### Strain along [0001] under uniaxial stress required for a target effective hole mass in InAlN2 (P3m1)

At which strain along [0001] under uniaxial stress does the effective hole mass of InAlN2 (P3m1) come to 0.50 mₑ, within 0.01 mₑ? Calculations with PBE+D3(BJ) in VASP answer this. Calculations can be run only at the following settings: -3, -1.5, 0, +1.5 and +3 %.

A first run at 0 % gives 0.41 mₑ.

That is below the target, but one point does not tell which way to go. A run at -3 % gives 0.50 mₑ.

That is within the accepted range of the target, so the search finishes here.